Searching crystals that contain zirconium for a target maximum zone-centre phonon frequency without LO shift

Which of 11 crystals that contain zirconium reaches a maximum zone-centre phonon frequency without LO shift of 575.1 cm⁻¹ within 20.0 cm⁻¹? I address this with MACE-MPA-0 calculations in MACE, one candidate after another.

Each candidate's mean atomic mass is known in advance, as listed in the following table.

| candidate | structure | mean atomic mass (u) |
|---|---|---|
| ZrHfO4 | I4_1md | 55.6 |
| CaZr2ZnO6 | P4/mmm | 38.4 |
| ZrWN2 | P-3m1 | 75.8 |
| ZrHf2VN4 | P3m1 | 69.4 |
| Zr2Hf2SeS7 | Cm | 70.2 |
| ZrTa5N6 | C2/m | 90.0 |
| Ba3ZrHfSnO9 | Amm2 | 63.0 |
| LuZrHf2 | P-6m2 | 155.8 |
| BaSrZrSnO6 | P4_2/m | 53.1 |
| ZrHfSi4 | P2/c | 63.7 |
| ZrTaSi2 | Pmc2_1 | 82.1 |

I guide the selection by a trend seen in earlier results for crystals that contain zirconium: a higher mean atomic mass mostly comes with a lower maximum zone-centre phonon frequency without LO shift. For the first candidate, ZrTaSi2, the calculation gives 402.4 cm⁻¹. The result falls short of the target. I therefore choose ZrHfO4, whose mean atomic mass is lower at 55.6 u, and obtain 735.5 cm⁻¹. From a linear estimate based on the last two results, I expect the target near a mean atomic mass of 68.4 u. The nearest remaining candidate is ZrHf2VN4, at 69.4 u, which yields 584.5 cm⁻¹. This crystal matches the target of 575.1 cm⁻¹ within the tolerance, so it is the one I was looking for. The search took three runs.